This search looks for a crystal with a band gap of 1.30 eV, within 0.20 eV, among 12 crystals that contain oxygen. Each candidate in turn gets an MS-B86bl calculation in VASP 6.6.1. Earlier calculations give the formation energy of each candidate, as listed below.

| candidate | structure | formation energy (eV/atom) |
|---|---|---|
| Pr2TeO2 | P-3m1 | -2.88 |
| YInCO | P6_3mc | -1.11 |
| Ba2TiNbO6 | Fm-3m | -2.92 |
| YScCO | P6_3mc | -1.81 |
| YGaCO | P6_3mc | -1.32 |
| Ba2HfTiO6 | Fm-3m | -3.17 |
| SrHfO3 | I4/mcm | -3.29 |
| TiSn3O8 | Immm | -1.88 |
| SiPb6O8 | F-43m | -1.31 |
| SrZrO3 | I4/mcm | -3.22 |
| SrTiO3 | R-3 | -2.98 |
| YAlCO | P6_3mc | -1.66 |

The choice follows a trend in earlier results for crystals that contain oxygen: where the formation energy is higher, the band gap is mostly smaller.

The search begins with TiSn3O8. Its band gap comes out at 2.17 eV. The result lies above the target. We move to a higher formation energy and take YGaCO (-1.32 eV/atom), which yields 1.82 eV. Since the value is too high, the next choice is YInCO, with a higher formation energy of -1.11 eV/atom. The calculation returns 1.25 eV. With this result, the crystal matches the target, and the search finishes.